The task is to find, among 9 crystals that contain tantalum, a crystal with a formation energy of -0.447 eV/atom, within 0.020 eV/atom. Candidates are calculated one after another with PET-MAD-S 1.6 in UPET.

The table below lists the candidates together with their mean atomic mass, which is already known.

| candidate | structure | mean atomic mass (u) |
|---|---|---|
| TaPdGe | P4/nmm | 120 |
| TiTaSi4 | C2/m | 57 |
| TiTaVMoSi8 | Pmm2 | 50 |
| Ta2WGe6 | C222 | 109 |
| ZrTaSi2 | R-3m | 82 |
| Ta2W3 | Fmmm | 183 |
| Hf6Ta | I4/mmm | 179 |
| Ta3Al2C5 | C2/m | 66 |
| TaCu3As2I2 | Cmm2 | 97 |

Among crystals that contain tantalum, a higher mean atomic mass has mostly been found together with a higher formation energy in earlier results. The search makes use of this.

The search opens with Ta3Al2C5. Its formation energy is -0.423 eV/atom. Too high. We move to a lower mean atomic mass and take TiTaSi4, whose mean atomic mass is 57 u. The result is -0.453 eV/atom. This crystal is therefore the one that was sought, and the search ends here.